A screen of crystals that contain iron by density of states near the Fermi level

Which of 10 crystals that contain iron has a density of states near the Fermi level of 0.577 states/eV per atom, within 0.010 states/eV per atom? The density of states near the Fermi level is calculated with r2SCAN+rVV10 in VASP, one candidate at a time. Before these calculations, the structures had been relaxed with another method, LDA.

The following table gives the known mean atomic mass of every candidate.

\begin{tabular}{lrr}
\hline
candidate & structure & mean atomic mass (u) \\
\hline
Fe2Pd3 & R-3m & 86.2 \\
BaFe2S4 & I4/m & 53.9 \\
Ta2MnFe & P4/mmm & 118.2 \\
HfTa2Fe & P4/mmm & 149.1 \\
MnFeCo3Pd3 & Pmmm & 75.9 \\
Ti2FeS4 & C2/m & 40.0 \\
MnFe2Ni3 & P4/mmm & 57.1 \\
FeHSe2 & Pnnm & 53.7 \\
FeNi3 & Cu3Au type & 58.0 \\
Fe2Ni3 & R-3m & 57.6 \\
\hline
\end{tabular}

Earlier data on crystals that contain iron show a tendency that helps here. Those with a higher mean atomic mass mostly also have a higher density of states near the Fermi level, and the next candidate is chosen accordingly. The first candidate is HfTa2Fe, with a density of states near the Fermi level of 0.755 states/eV per atom. That is too high, so the next candidate has a lower mean atomic mass: Ta2MnFe, with 118.2 u. It gives 0.572 states/eV per atom. The search ends with this crystal, after two runs.